A target maximum zone-centre phonon frequency without LO shift among crystals that contain phosphorus

We look among 12 crystals that contain phosphorus for one whose maximum zone-centre phonon frequency without LO shift is 411.2 cm⁻¹, to within 10.0 cm⁻¹. Each candidate is calculated separately with SevenNet-0 in SevenNet. The table lists the mean nearest-neighbour distance of every candidate, taken from earlier calculations.

| candidate | mean nearest-neighbour distance (Å) |
|---|---|
| Al2In3BP6 (Cm) | 2.30 |
| Ta2Co12P7 (P-6) | 2.22 |
| InBP2 (P-4m2) | 2.16 |
| Sc2Al2GaP5 (Imm2) | 2.41 |
| CaIn2SbP (P6_3mc) | 2.83 |
| Ti5SnP6 (C2/m) | 2.50 |
| Ca2SbPS6 (Fm-3m) | 2.55 |
| Ag3Hg3P2 (Pmmm) | 2.57 |
| MoP2 (C2/m) | 2.40 |
| Ca2PH3O6 (P-62m) | 1.41 |
| K3PBr6 (Fm-3m) | 2.90 |
| LiNi6P4 (P-6m2) | 2.29 |

Earlier results for crystals that contain phosphorus show that those with a larger mean nearest-neighbour distance mostly have a lower maximum zone-centre phonon frequency without LO shift. That guides the choice here. First candidate: InBP2. Its maximum zone-centre phonon frequency without LO shift comes out at 606.2 cm⁻¹. Too high. So next a crystal with a larger mean nearest-neighbour distance: Ta2Co12P7, whose mean nearest-neighbour distance is 2.22 Å. It gives 408.7 cm⁻¹. That matches the target of 411.2 cm⁻¹, so this crystal is the one, found after two runs.